**Setting the biaxial strain in the (110) plane to reach a chosen band gap in BaF2 (fluorite)**

At which biaxial strain in the (110) plane does the band gap of BaF2 (fluorite) come to 6.79 eV? We accept results within 0.01 eV. The calculations use PW91 in GPAW. Only the following settings are possible for the runs: -3, -2, -1 and 0 %.

The first run is at 0 %. It gives 6.74 eV. The search started at one end of the range, and the result was too low. That leaves only the settings on one side. I chose −1 % for the next run. The result was 6.77 eV.

A linear estimate from the last two runs gives about −1.7 %. The closest setting we have is −2 %. The run there gives 6.79 eV. This result is within the tolerance. The search took three runs in total.